## Adjusting strain along [010] under uniaxial stress to reach a set volume per atom for AlGaInP3 (Cm)

For AlGaInP3 (Cm), the strain along [010] under uniaxial stress that gives a volume per atom of 21.831 Å³, within 0.010 Å³, is sought here with PBEsol in VASP. Calculations can be carried out only at the following settings: -1, -0.5, 0, +0.5 and +1 %.

The first run, at +1 %, gives 21.934 Å³.

So far the result is too high, and stretching a crystal usually gives it more volume. This points to +0.5 % as the next setting, which yields 21.883 Å³.

Using a straight line through the last two runs, the estimate is about -0.01 %. The nearest setting, 0 %, yields 21.829 Å³.

That result lies within the tolerance, so the search stops here after three runs.